Let me now determine at which biaxial strain in the (001) plane the volume per atom of CdNi3N (Pm-3m) equals 11.127 Å³ to within 0.030 Å³. I calculate it with PBEsol, running the unnamed code. The runs I have available cover 0, +1, +2 and +3 % and nothing in between.

My first calculation is at +3 %. It gives 11.330 Å³. The current result is too high. I use the fact that stretching a crystal usually gives it more volume, so +1 % is the natural next step. It gives 11.073 Å³. With the target somewhere between the results at +1 % and +3 %, I choose +2 % next. There I get 11.201 Å³. The search stops here without success. The results for +1 % and +2 % enclose 11.127 Å³, but both fall outside the tolerance. Of the two, +1 % comes closest with 11.073 Å³. A linear estimate between them gives about +1.4 %.